**Tuning the mean nearest-neighbour distance of Mo3P (I-42m) by biaxial strain in the (001) plane**

For Mo3P (I-42m), we look for the biaxial strain in the (001) plane that gives a mean nearest-neighbour distance of 2.412 Å within 0.003 Å, using r2SCAN calculations in VASP. The setup permits runs at -3.6, -2.4, -1.2 and 0 %. No intermediate or further settings enter the calculation.

Starting at -2.4 %, we find 2.429 Å. So far the value is too high. We know that stretching a crystal usually moves its atoms apart. The next run therefore uses -3.6 % and returns 2.411 Å. That meets the tolerance, so no further run is needed.